Density of NaZnAs (P4/nmm) as a function of biaxial strain in the (001) plane

At what biaxial strain in the (001) plane does NaZnAs (P4/nmm) have a density of 4.281 g/cm³, within 0.006 g/cm³? Calculations with PBE in VASP answer this. Of all possible settings, only 0, +0.75, +1.5 and +2.25 % are covered by calculations.

The first run, at +1.5 %, gives 4.237 g/cm³.

So far the result is too low, and stretching a crystal usually lowers its density. The search therefore moves to +0.75 %, which gives 4.280 g/cm³.

That result meets the target of 4.281 g/cm³ within the tolerance, so no further runs are needed.